Target mean nearest-neighbour distance in crystals of space group Pm-3m that contain oxygen

The question is which of 10 crystals of space group Pm-3m that contain oxygen reaches a mean nearest-neighbour distance of 2.129 Å, with a tolerance of 0.020 Å. Candidates are calculated individually with MACE-MPA-0+D3(BJ) in MACE 0.3.16. Known values of mean atomic mass for all candidates are listed here.

```json
[
  {"candidate": "Sr3ZnO4", "mean atomic mass (u)": 49},
  {"candidate": "Ca3SnO", "mean atomic mass (u)": 51},
  {"candidate": "K3AuO", "mean atomic mass (u)": 66},
  {"candidate": "Sr3SnO", "mean atomic mass (u)": 80},
  {"candidate": "Ca3GeO", "mean atomic mass (u)": 42},
  {"candidate": "Mg3ZnO4", "mean atomic mass (u)": 25},
  {"candidate": "K8SeO3", "mean atomic mass (u)": 37},
  {"candidate": "Ca3ZnO4", "mean atomic mass (u)": 31},
  {"candidate": "Sr3GeO", "mean atomic mass (u)": 70},
  {"candidate": "Mg3CdO4", "mean atomic mass (u)": 31}
]
```

For crystals of space group Pm-3m that contain oxygen, earlier results link a higher mean atomic mass with a larger mean nearest-neighbour distance in most cases. Candidates are picked on that basis.

The first calculation, for Ca3ZnO4, yields a mean nearest-neighbour distance of 2.340 Å. The value exceeds the target, so the search moves to a lower mean atomic mass. Mg3ZnO4, at 25 u, gives 2.118 Å. This crystal is the one that was looked for, and the search ends here.